The aim is the strain along [11-20] under uniaxial stress giving Si3Ge3N8 (P-6) a minimum direct gap of 4.845 eV, within 0.004 eV, found by HSE06@PBE calculations in GPAW 26.7.0. The crystal structures were relaxed beforehand with PBEsol. The computed data cover only the settings -3, -2, -1 and 0 %.

The first run, at 0 %, gives 4.763 eV. With the first run at the end of the range already too low, the remaining candidates lie on one side. Of these, -1 % comes next and gives 4.807 eV. A straight line through the last two runs reaches the target at about -1.9 %, and the nearest available setting, -2 %, gives 4.836 eV. The last step went the right way but not far enough, so -3 % is next, giving 4.846 eV. This meets the target within the tolerance and concludes the search.